Our question: at what biaxial strain in the (110) plane does the mean nearest-neighbour distance of SrTiO3 (P4/mbm) reach 2.0799 Å, within 0.0020 Å? We answer it with PET-OMAD-S+D3(BJ) calculations in UPET 0.3.1. The answer must come from the settings we can actually run. Those are -1.6, -0.8, 0, +0.8 and +1.6 %, and only those.

We start at -1.6 %. The result is 2.0680 Å. So far the value is too low. Since stretching a crystal usually moves its atoms apart, the search moves to -0.8 %. That run gives 2.0797 Å. That meets the tolerance. No further runs are needed.